## Selecting among crystals of four elements by mean nearest-neighbour distance

We search 14 crystals of four elements for one with a mean nearest-neighbour distance of 2.0429 Å. A deviation of up to 0.0300 Å is accepted. Each candidate is calculated in turn with MACE-MPA-0 in MACE 0.3.16.

The mean atomic mass of all candidates is already available. It is listed below.

```json
[
  {"candidate": "CsLuCdSe3 (Cmcm)", "mean atomic mass (u)": 109.53},
  {"candidate": "Hf2TiWN4 (P2/m)", "mean atomic mass (u)": 80.59},
  {"candidate": "LiGaNiCl6 (P-31c)", "mean atomic mass (u)": 38.67},
  {"candidate": "NiAu2PdSi4 (Pm)", "mean atomic mass (u)": 83.92},
  {"candidate": "Al4InSb4As (R3m)", "mean atomic mass (u)": 78.47},
  {"candidate": "YNbNi2Sn2 (R3m)", "mean atomic mass (u)": 89.44},
  {"candidate": "AgAuPd2Sb2 (P3m1)", "mean atomic mass (u)": 126.87},
  {"candidate": "Zn3Sn2Se4S (Cm)", "mean atomic mass (u)": 78.15},
  {"candidate": "Ti2CoNiSi2 (Amm2)", "mean atomic mass (u)": 44.92},
  {"candidate": "TiTa2NbN4 (P3m1)", "mean atomic mass (u)": 69.84},
  {"candidate": "Li4Co3MoP4 (Amm2)", "mean atomic mass (u)": 35.37},
  {"candidate": "Sc4ZnCdO8 (R3m)", "mean atomic mass (u)": 34.69},
  {"candidate": "BaNiCuP2 (I-4m2)", "mean atomic mass (u)": 64.30},
  {"candidate": "Al2GaIn9As12 (Cm)", "mean atomic mass (u)": 85.67}
]
```

For crystals of four elements, earlier results link mean atomic mass and mean nearest-neighbour distance. When the mean atomic mass is higher, the mean nearest-neighbour distance is mostly larger as well. This guides the search. First, LiGaNiCl6 is calculated. Its mean nearest-neighbour distance is 2.4246 Å. The result is too high. The search moves to a lower mean atomic mass. The next candidate is Sc4ZnCdO8, at 34.69 u. It yields 2.0473 Å. This is within the tolerance of the target. This crystal is the one we were looking for.